### Tuning the volume per atom of Sr2AlSbO6 (Fm-3m) through the pressure

The aim is to find the pressure at which Sr2AlSbO6 (Fm-3m) has a volume per atom of 10.63 Å³, to within 0.05 Å³. The runs use PET-OMAD-S in UPET 0.3.1. Calculations can be done at 0, 5, 10, 15 and 20 GPa and at no other setting.

A first run at 10 GPa comes out at 11.13 Å³.

We are too high at the moment. Since pressure lowers the volume per atom, 20 GPa is the sensible next step. It comes out at 10.66 Å³. This meets the target, and we stop.